The aim is to find the isotropic strain at which the energy above the undeformed crystal of Cu3N (Pm-3m) equals 28 meV/atom to within 2 meV/atom. Calculations were performed with PBEsol in the unnamed code. Within this data set, the setting takes the values +0.6, +1.2, +1.8, +2.4 and +3 % only.

The initial calculation at +1.8 % yields 15 meV/atom. Because the energy rises as the crystal is deformed further and the present value is too low, setting +3 % was taken next. It gave 41 meV/atom.

The runs at +1.8 % and +3 % lie on either side of the target. The intermediate setting +2.4 % gives 27 meV/atom. The result agrees with the target of 28 meV/atom within the tolerance, so no further runs were made.

All runs are summarized in the table below, in the sequence in which they were carried out.

| strain (%) | energy above the undeformed crystal (meV/atom) |
|---|---|
| 1.8 | 15 |
| 3 | 41 |
| 2.4 | 27 |